# Picking one crystal from crystals of three elements by its Young's modulus

The question is which of 13 crystals of three elements reaches a Young's modulus of 52.07 GPa, within 10.00 GPa. Candidates are calculated one after another using PBE in VASP.

From earlier calculations, volume per atom for each candidate is as follows.

| candidate | volume per atom (Å³) |
|---|---|
| Al2CuAg2 (Immm) | 15.897 |
| SnSiO3 (cubic perovskite) | 10.224 |
| ZrAl2Sn (Pmm2) | 20.222 |
| CaLu2S4 (spinel) | 25.954 |
| NbVSi2 (Pmmm) | 14.503 |
| BaMg2Bi2 (P-3m1) | 34.988 |
| GaAlN2 (P3m1) | 11.200 |
| Ta2AsP (Pc) | 16.756 |
| MgZnO2 (P4/mmm) | 9.913 |
| YIn3N4 (Pm-3m) | 13.572 |
| BPC2 (P222_1) | 8.345 |
| Li8Se3S (Pm-3m) | 17.374 |
| In2CS (R3m) | 21.558 |

The choice follows earlier results for crystals of three elements: those with a larger volume per atom mostly have a lower Young's modulus.

First candidate: NbVSi2, with a Young's modulus of 199.71 GPa. That is too high, so the next candidate should have a larger volume per atom: In2CS, with 21.558 Å³, which gives 73.18 GPa. The value lies above the target. A larger volume per atom is called for, and CaLu2S4, at 25.954 Å³, gives 43.46 GPa. Close enough to 52.07 GPa, so this crystal is the one looked for.